ZnIn2Se4 (I-4): finding the right biaxial strain in the (001) plane for a target minimum direct gap

Here's the question. At what biaxial strain in the (001) plane does the minimum direct gap of ZnIn2Se4 (I-4) reach 0.986 eV, within 0.007 eV? We answer it with PBE+D3(BJ) calculations in GPAW 26.7.0. The geometries here were relaxed with PBEsol first. These calculations used them as they were. The choices are -2, -1, 0, +1 and +2 %. Those are the only settings we can run.

First run: 0 %. Result: 1.029 eV.

That's too high. One run doesn't tell us which way to go. So we try +2 % next. It gives 1.058 eV.

A linear estimate from the last two runs says about -3.0 %. Closest available is -2 %. It gives 0.968 eV.

Put a straight line through those two points. The target sits at roughly -1.2 %. We run -1 %, the nearest setting, and get 1.001 eV.

No setting hits the target. 0.986 eV falls between the results of -2 % and -1 %, which are neighbours. Both miss the tolerance. -1 % comes closest, at 1.001 eV. Drawing a line between them, we would hit the target near -1.5 %.